The aim is to find, among 12 crystals of space group C2/m, one with a density of 2.61 g/cm³, to within 0.20 g/cm³. Candidates are calculated one after another with PBE, using VASP. Each candidate's mean atomic mass is known beforehand:

```
candidate  mean atomic mass (u)
TaNb2O5                      56
MgSi2N2                      22
Be3Al2                       16
Ho3N                        127
Si4Se3                       50
Mg3ZnS4                      33
ZrNb2N4                      48
Be2Si                        15
Ge3P4                        49
Nb2Si2O                      52
Sr                           88
Al2Cu                        39
```

The choice is guided by a trend seen earlier for crystals of space group C2/m. Those with a higher mean atomic mass mostly show a higher density.

Candidate 1 is Be2Si. The calculation gives 2.10 g/cm³. Too low, so a higher mean atomic mass is wanted next. MgSi2N2, with 22 u, gives 2.59 g/cm³. That matches the target 2.61 g/cm³ within the tolerance, and the search ends after two runs.